# A target density among crystals that contain tellurium

A density of 5.05 g/cm³, within 0.10 g/cm³, is the target for a search among 15 crystals that contain tellurium. Each candidate is calculated in turn with PBEsol in VASP 6.6.1.

Values of mean atomic mass, already known, are tabulated for the candidates below.

| candidate | structure | mean atomic mass (u) |
|---|---|---|
| Zn3CdTe4 | Cm | 102 |
| SbTeSe | C2/m | 109 |
| K2Te3 | Pnma | 92 |
| Zn2Cd2Te3Se | C2 | 102 |
| Cd2TeSe | Pmc2_1 | 108 |
| NaBiTe2 | Fdd2 | 122 |
| Sn2PbTe2Se | P3m1 | 130 |
| GeBiSbTe4 | R3m | 131 |
| ScCoTe | P4_2/mmc | 77 |
| Hg2SnTeSe2 | Imm2 | 134 |
| Al4TeS3 | Pm-3m | 41 |
| Mg3Zn3Te5Se | P31m | 82 |
| Sr2MnTeO6 | I4/m | 45 |
| SiTeO4 | Cmmm | 37 |
| Mg3Cd2Hg5TeSeS8 | Pm | 88 |

Among crystals that contain tellurium, a higher mean atomic mass has mostly gone with a higher density in earlier results. The choice of candidate is guided by this.

The density of Zn2Cd2Te3Se, taken first, comes out as 5.78 g/cm³. A lower mean atomic mass is sought because the last value is too high. The candidate Mg3Zn3Te5Se (82 u) is taken and gives 4.63 g/cm³. By linear estimate, the target corresponds to a mean atomic mass of about 89 u. The next candidate is therefore Mg3Cd2Hg5TeSeS8, whose mean atomic mass is 88 u. It gives 5.70 g/cm³. No crystal was found. The mean atomic mass sought was narrowed to the range from 82 u to 88 u by the results and the guiding rule, and no untried candidate falls within it. The closest value, 4.63 g/cm³, was recorded for Mg3Zn3Te5Se.